We go through 13 crystals that contain zinc one at a time, computing the minimum direct gap with LDA in FLEUR MaX-R8.1, until one lands within 0.100 eV of 0.999 eV. We take structures that were relaxed beforehand with PBE, not with the method of these calculations.

Known beforehand for all candidates, the mean atomic mass is:

| candidate | structure | mean atomic mass (u) |
|---|---|---|
| Zn2TeSe | P-4m2 | 84.3 |
| MgZnSe2 | P3m1 | 61.9 |
| ZnCdTe2 | P6_3mc | 108.2 |
| ZnS | zinc blende | 48.7 |
| Mg3Zn2O5 | Immm | 28.4 |
| ZnF2 | Pbcn | 34.5 |
| Mg3ZnO4 | Pm-3m | 25.3 |
| KNaZn2F6 | Fm-3m | 30.7 |
| Zn2Cd2Te3Se | R3m | 102.2 |
| MgZnSe2 | R3m | 61.9 |
| ZnSnO3 | R32 | 46.4 |
| Zn3CdTe4 | P3m1 | 102.4 |
| Zn2As3I | C2/c | 80.4 |

The choice follows a trend from earlier results: in crystals that contain zinc, the mean atomic mass and minimum direct gap mostly move in opposite directions, so a higher mean atomic mass points to a smaller minimum direct gap.

We begin the search at Zn2TeSe, which yields 0.624 eV.

Too low. We pick MgZnSe2 (P3m1) with a lower mean atomic mass of 61.9 u and obtain 1.312 eV.

A straight line through the last two results puts the target at a mean atomic mass of about 72.1 u. Of the candidates left, Zn2As3I comes nearest (80.4 u) and gives 1.062 eV.

Zn2As3I meets the target with 1.062 eV. The search ends after three runs.